**Search over biaxial strain in the (0001) plane for a chosen minimum direct gap of TiSi6C7 (R3m)**

The minimum direct gap of TiSi6C7 (R3m) was to be brought to 1.61 eV, within 0.01 eV, by choosing the biaxial strain in the (0001) plane. Each run used r2SCAN in VASP. The crystal structures had been relaxed with PBEsol before these calculations. Runs were possible only at -1.5, -0.75, 0, +0.75 and +1.5 %.

At 0 %, the first run gave 1.67 eV.
Too high, but one point did not fix the direction. A second run at -0.75 % gave 1.65 eV.
A straight line through the two latest runs gave about -2.25 % for the target, so the next run was at -1.5 %, the closest available. It gave 1.62 eV.
This was close enough to 1.61 eV to end the search. In total it took three runs.